## Finding the share of Al replaced by In that gives YAl3N4 (Cmmm) a chosen lattice parameter a

At which share of Al replaced by In does the lattice parameter a of YAl3N4 (Cmmm) reach 6.469 Å, to within 0.030 Å? We answer this with PBE calculations in VASP. The set of possible settings is limited to 0, 33.3, 66.7 and 100 %.

Our first run is at 0 %. It yields 6.141 Å. Starting from an extreme setting gave a value that is too low. That leaves settings on one side only, and the next run, with 33.3 %, gives 6.375 Å. Still short of the target, so we move on to 66.7 %, which gives 6.536 Å. Between 33.3 % and 66.7 % the result crosses the target of 6.469 Å, yet neither setting is close enough. The best we can offer is 66.7 %, which gives 6.536 Å. Interpolating linearly between the two gives an estimate of about 53 %.